### Adjusting the strain along [100] under uniaxial stress to give Mn3Co2Ni7 (Pmmm) a chosen mean nearest-neighbour distance

The question here is at which strain along [100] under uniaxial stress the mean nearest-neighbour distance of Mn3Co2Ni7 (Pmmm) reaches 2.4997 Å, within 0.0008 Å. Calculations with PET-OMat-S in UPET answer it. Keep in mind that we can only run the calculations at -2.25, -1.5, -0.75 and 0 %, so the answer has to be one of those settings.

The first run, at -2.25 %, gives 2.4894 Å. The current result is too low, and stretching a crystal usually moves its atoms apart. Putting those two together, the next setting to try was -1.5 %. It gave 2.4944 Å. Drawing a straight line through the last two results puts the target at roughly -0.71 %. The closest setting I could use is -0.75 %, and it gives 2.4996 Å. Since this is within the tolerance, the search is finished, with three runs in total.